# The pressure at which Ca3PbO (Pm-3m) reaches a target lattice parameter a

We ask at which pressure the lattice parameter a of Ca3PbO (Pm-3m) reaches 4.7551 Å, within 0.0040 Å. We answer this with PBEsol calculations in GPAW. Calculations are available only at 0, 1, 2 and 3 GPa.

We start at 0 GPa. This gives 4.8052 Å. The result to date is too high. The next step follows from the fact that pressure usually shortens the lattice parameters. Setting 2 GPa gives 4.7534 Å. With this result inside the tolerance, the search stops. By interpolation, the setting for exactly 4.7551 Å is about 1.93 GPa.